Finding a crystal with a wanted Fermi velocity among crystals of space group I-4m2 that contain silicon

This part looks for a crystal among 9 crystals of space group I-4m2 that contain silicon whose Fermi velocity is 5.83 ×10⁵ m/s, with a tolerance of 0.20 ×10⁵ m/s. Candidates are calculated one after the other with PBEsol, using GPAW 26.7.0.

Earlier calculations give the mean nearest-neighbour distance for every candidate, as shown in the following table.

| candidate | mean nearest-neighbour distance (Å) |
|---|---|
| PdPtSi | 2.46 |
| GaSi | 2.59 |
| Ti2NiSi | 2.54 |
| NiPtSi | 2.38 |
| SiPb | 2.86 |
| PtSiGe | 2.57 |
| InSi | 2.75 |
| PtSi | 2.47 |
| MgCdSi | 2.78 |

The choice of candidates was guided by a trend seen in earlier results for crystals of space group I-4m2 that contain silicon: those with a larger mean nearest-neighbour distance mostly have a higher Fermi velocity.

Starting with PdPtSi, the Fermi velocity comes out as 6.78 ×10⁵ m/s.

Since the result is above the target, a crystal with a smaller mean nearest-neighbour distance is chosen next. This is NiPtSi, whose mean nearest-neighbour distance is 2.38 Å, and it gives 5.71 ×10⁵ m/s.

This result is close enough to the target of 5.83 ×10⁵ m/s, so the search ends with this crystal after two runs.